For 11 crystals that contain oxygen, a volume per atom of 18.72 Å³ is sought, within 0.30 Å³. One candidate at a time is calculated, using r2SCAN in VASP.

Known values of mean atomic mass are given for all candidates in the following table.

| candidate | structure | mean atomic mass (u) |
|---|---|---|
| NaScRu2O6 | I-42m | 37 |
| BaCaSn2O6 | Amm2 | 51 |
| Mn2CrO4 | C2/c | 32 |
| Sr2HfTaO6 | I4/m | 63 |
| Zr6CO | P312 | 72 |
| Ge3N2O3 | Cmc2_1 | 37 |
| Y2O3 | P4_2/mcm | 45 |
| HfTiSi2O8 | P3 | 34 |
| ScAlGa2O6 | P-6m2 | 31 |
| HfAl2O5 | Cmcm | 39 |
| RbKW2O6 | Fm-3m | 59 |

Among crystals that contain oxygen, a higher mean atomic mass has mostly been found together with a larger volume per atom. The choice of candidates is guided by this.

For BaCaSn2O6, taken first, a volume per atom of 13.64 Å³ is found.

The result is too low. A higher mean atomic mass is therefore sought. Sr2HfTaO6 is chosen (63 u), and it gives 13.36 Å³.

The result for Sr2HfTaO6 does not follow the rule of thumb. It is further from the target. More than the mean atomic mass must matter. The search continues. Since the result was too low, we chose Zr6CO, with a higher mean atomic mass (72 u). Its result was 18.63 Å³.

With this crystal, the search is complete after three runs.